At which biaxial strain in the (001) plane does the maximum zone-centre phonon frequency without LO shift of BaSn2PbO6 (Amm2) reach 735 cm⁻¹, within 3 cm⁻¹? Calculations with r2SCAN in the unnamed plane-wave code answer this. We are restricted to the settings -1, -0.5, 0, +0.5 and +1 %, since these are the only ones for which calculations can be run.

We begin at +1 % and obtain 669 cm⁻¹. The first run used a setting at one end of the available range, and its value came out too low. Only the settings on one side of it therefore remain, and the next is +0.5 %, which gives 685 cm⁻¹.

Drawing a straight line through the last two results, we expect the target at about -1.06 %. The closest setting we can use is -1 %. It gives 736 cm⁻¹. This lies within the tolerance of the target, so the search ends after three runs.